Take Si5Ge3 (Cmm2). Which pressure gives it a volume per atom of 21.111 Å³, to within 0.070 Å³? We'll find out by running CHGNet 0.3.0 in the chgnet package. Runs are possible at 0, 2, 4 and 6 GPa. That's the full list.

We start at 0 GPa. That gives 21.675 Å³. Our value is too high. Because pressure lowers the volume per atom, the next step is 2 GPa. It gives 21.108 Å³. That is close enough to 21.111 Å³. The search is done after two runs.